For 15 crystals of space group R3 that contain germanium, the transverse speed of sound is computed candidate by candidate with PET-OMat-S in UPET until one reaches 2.218 km/s within 0.090 km/s.

From earlier calculations, the candidates have the following mean nearest-neighbour distances:

```json
[
  {"candidate": "Ru4Si3Ge", "mean nearest-neighbour distance (Å)": 2.399},
  {"candidate": "Zr3Ge3N8", "mean nearest-neighbour distance (Å)": 1.913},
  {"candidate": "Ru4Ge3C", "mean nearest-neighbour distance (Å)": 2.206},
  {"candidate": "Mg2TiGeO6", "mean nearest-neighbour distance (Å)": 1.919},
  {"candidate": "Mg2WGeO6", "mean nearest-neighbour distance (Å)": 2.007},
  {"candidate": "Si6Ge7Sn", "mean nearest-neighbour distance (Å)": 2.435},
  {"candidate": "Si3Ge3N8", "mean nearest-neighbour distance (Å)": 1.774},
  {"candidate": "Ru3WGe4", "mean nearest-neighbour distance (Å)": 2.457},
  {"candidate": "Ta3Co3RuGe", "mean nearest-neighbour distance (Å)": 2.553},
  {"candidate": "Co3RuSi3Ge", "mean nearest-neighbour distance (Å)": 2.344},
  {"candidate": "IrRu3Ge4", "mean nearest-neighbour distance (Å)": 2.464},
  {"candidate": "Co3NiSi3Ge", "mean nearest-neighbour distance (Å)": 2.328},
  {"candidate": "MgCdWGeO6", "mean nearest-neighbour distance (Å)": 2.001},
  {"candidate": "Ni4Si3Ge", "mean nearest-neighbour distance (Å)": 2.377},
  {"candidate": "Ge7Sn5", "mean nearest-neighbour distance (Å)": 2.586}
]
```

The selection is guided by earlier results for crystals of space group R3 that contain germanium: in these, the transverse speed of sound mostly falls as the mean nearest-neighbour distance rises.

Initial candidate: Mg2TiGeO6, with 4.385 km/s. This is above the target, so the next candidate has a larger mean nearest-neighbour distance: Ta3Co3RuGe, with a mean nearest-neighbour distance of 2.553 Å. It gives 1.664 km/s. A linear estimate in mean nearest-neighbour distance gives about 2.424 Å. The best match left is Si6Ge7Sn (2.435 Å), with 3.398 km/s. Assuming a straight line through the last two results, the target lies at a mean nearest-neighbour distance of about 2.515 Å. IrRu3Ge4 (2.464 Å) is closest and yields 2.208 km/s. This crystal is therefore identified as the one sought, and no further candidates are examined.